Among 14 crystals that contain sodium, one is sought whose shear modulus lies within 3.0 GPa of 72.6 GPa. Candidates are calculated one after the other, using SevenNet-0 in SevenNet. For each candidate, the volume per atom is known from earlier calculations. The values follow.

```
candidate      structure  volume per atom (Å³)
K2Na3CuSb2           R3m                30.326
Na4PtO4             I4/m                14.392
NaBiTe2             R-3m                33.469
Na6I5Cl             C2/m                32.496
Na2VFeO4            C2/m                11.025
NaMn2HO5              Cm                11.647
Na2V3Cl8            R-3m                24.123
NaLiAl2Si4O12         C2                10.267
K2Na5AgSe4            Cm                27.186
KNaTaNbO6           Pmmm                12.986
NaSbSe2             R-3m                26.614
Na2TaSbO6         P2_1/c                11.937
Na2YS2F             Cmmm                21.905
Na2NbSbO6            R-3                12.186
```

Earlier results for crystals that contain sodium show that a larger volume per atom mostly goes with a lower shear modulus. This guides the choice of candidates. The first run is for K2Na5AgSe4. Its shear modulus is 11.6 GPa. This is too low. A crystal with a smaller volume per atom is next: Na2VFeO4, with 11.025 Å³. It gives 35.5 GPa. The value falls short. Moving to a smaller volume per atom, the next candidate is NaLiAl2Si4O12 (10.267 Å³). It gives 72.4 GPa. This crystal is the one sought. The search ends.